This section determines, by calculation with PET-OMat-S in UPET, the biaxial strain in the (001) plane that gives TbNi4Si (Cmmm) an in-plane stress of 2.6 GPa to within 0.3 GPa. At settings other than -1, -0.5, +0.5 and +1 %, no runs could be done.

Starting at -1 %, one obtains -2.7 GPa. The current result is too low, and more stretching needs more tensile stress. This fixes the side on which the next setting is chosen. At -0.5 % the calculation gives -1.3 GPa. A straight line fitted through the two latest points meets the target near +0.89 %. The closest setting available, +1 %, yields 2.5 GPa. The deviation from the target is now within the tolerance, and the search is concluded.